Our goal is a density of 9.6 g/cm³, within 0.2 g/cm³, among 12 crystals that contain nitrogen. We compute the density of one candidate after another with PET-OMAD-S in UPET 0.3.1.

The mean atomic mass is known for all candidates. The table collects it.

\begin{tabular}{lrr}
\hline
candidate & structure & mean atomic mass (u) \\
\hline
ScAl2Ga4AsN8 & I-4m2 & 35.30 \\
AlIn5Sb4N2 & Pm & 93.01 \\
Al2Ga4P3N3 & P3m1 & 38.98 \\
NaSbN2 & R-3m & 43.19 \\
HfZnN2 & I4\_1/amd & 67.97 \\
Na3Cu3AsN & Pmmm & 43.57 \\
Ti2TaC2N & P-3m1 & 52.45 \\
AlInB2N4 & P3m1 & 27.43 \\
Nb3VN4 & P-6m2 & 48.21 \\
Al2GaN3 & I-4m2 & 27.62 \\
Hf3NbN4 & R-3m & 85.55 \\
TaNb4CN4 & P3m1 & 62.06 \\
\hline
\end{tabular}

The choice follows a trend seen in earlier results for crystals that contain nitrogen. Those with a higher mean atomic mass mostly have a higher density.

For Hf3NbN4, our first candidate, the density is 12.7 g/cm³. We need a lower value, so we choose HfZnN2, with a lower mean atomic mass of 67.97 u. Its result is 10.2 g/cm³. We fit a straight line to the last two results and read off a mean atomic mass of about 63.75 u. Next is TaNb4CN4, whose mean atomic mass of 62.06 u is closest. It gives 9.6 g/cm³. This crystal meets the requirement, and we end the search.